This part of the report searches for the share of Rb replaced by Cs that gives RbH (rock salt) a lattice parameter a of 6.127 Å, within 0.020 Å, based on calculations with PBEsol in VASP 6.6.1. Only the settings 0, 25, 50, 75 and 100 % were available for the runs.

A first run was made at 25 % and gave 6.032 Å. The result is below the target, but with only one run it is not clear in which direction to change the setting, so I ran a second calculation at 50 %, giving 6.120 Å. That is within the tolerance, so this run concluded the search.